**A search over biaxial strain in the (100) plane for the wanted in-plane stress of Ti3TaSi4 (Pmmm)**

Which biaxial strain in the (100) plane brings the in-plane stress of Ti3TaSi4 (Pmmm) to 5.15 GPa? We accept anything within 0.50 GPa. To find out, we run LDA in VASP 6.6.1. The catch is that runs exist for -2.4, -1.2, +1.2 and +2.4 % and for nothing in between.

The first run is at +1.2 %. It gives 2.71 GPa.

The value came out too low. What we know is that more stretching needs more tensile stress. So +2.4 % is the sensible next step. It gives 5.21 GPa.

This is close enough to 5.15 GPa. We are done, after two runs.